## Finding a crystal with a set mean nearest-neighbour distance among crystals of space group Cmmm

This part of the report searches 16 crystals of space group Cmmm for one with a mean nearest-neighbour distance of 1.8425 Å, within 0.0400 Å, and the mean nearest-neighbour distance of each candidate is calculated in turn with PET-MAD-S 1.6 in UPET. Each candidate is listed below together with its mean atomic mass, which was known in advance.

| candidate | mean atomic mass (u) |
|---|---|
| Sn3Se2S | 91.0 |
| Sc5InN6 | 35.3 |
| Hf4CN3 | 96.0 |
| RbNb2O5 | 43.9 |
| CaCdF4 | 38.1 |
| KAl2TlCl8 | 48.4 |
| Ta2O5 | 63.1 |
| YSc5N6 | 33.1 |
| ZrSiO4 | 30.6 |
| Cd6Te5Se | 116.0 |
| SnBrCl | 78.0 |
| MgPdF4 | 34.5 |
| TaW3Si8 | 79.8 |
| TaVS5 | 56.0 |
| Ti2NbCo9 | 59.9 |
| Nb2S5 | 49.4 |

Among crystals of space group Cmmm, previous results suggest that when the mean atomic mass is higher, the mean nearest-neighbour distance is mostly larger too, so this relation was used to select candidates.

The first candidate is SnBrCl, whose mean nearest-neighbour distance comes out as 2.8820 Å. The value is above the target, so the search moves to a candidate with a lower mean atomic mass. This is ZrSiO4, whose mean atomic mass is 30.6 u, and it gives 1.8450 Å. As this falls within the allowed deviation from 1.8425 Å, this crystal is the one that was sought, and the search stopped here.